Calculations with r2SCAN in VASP 6.6.1 are used to find which of 11 crystals of four elements has a volume per atom of 25.57 Å³ to within 0.80 Å³, treating one candidate at a time. The candidates are listed below together with their mean atomic mass, which is known in advance.

```
candidate,structure,mean atomic mass (u)
LiLaCu2P2,P-3m1,55.81
RbV2BiO6,I-42m,49.23
BeCdSn2As4,I-42m,82.32
CdPbSeS,P6_3mc,107.66
Sn3PbSeS3,P4/mmm,92.31
CsRbPb2Br6,P4/mmm,111.22
Hf5Ge3PbC3,P3m1,112.80
CdHgSeS,P3m1,106.01
TiVW2O8,Cmm2,49.54
Al3In3WO12,R3,42.17
Mg2CdTe2Se,P3m1,82.53
```

In earlier results for crystals of four elements, the volumes per atom and mean atomic masses mostly rise together: a higher mean atomic mass goes with a larger volume per atom. The search draws on this.

For TiVW2O8, the first candidate, the result is 10.67 Å³. Since the value falls short of the target, the next candidate should have a higher mean atomic mass. The calculation for Mg2CdTe2Se, whose mean atomic mass is 82.53 u, gives 31.61 Å³. This is above the target, so a crystal with a lower mean atomic mass is taken next. The choice is LiLaCu2P2, whose mean atomic mass is 55.81 u, and it gives 16.17 Å³. To bring the result up, a candidate with a higher mean atomic mass is needed. The next calculation is for BeCdSn2As4, with a mean atomic mass of 82.32 u, and gives 25.05 Å³. This crystal is therefore the one sought, and the search ends here.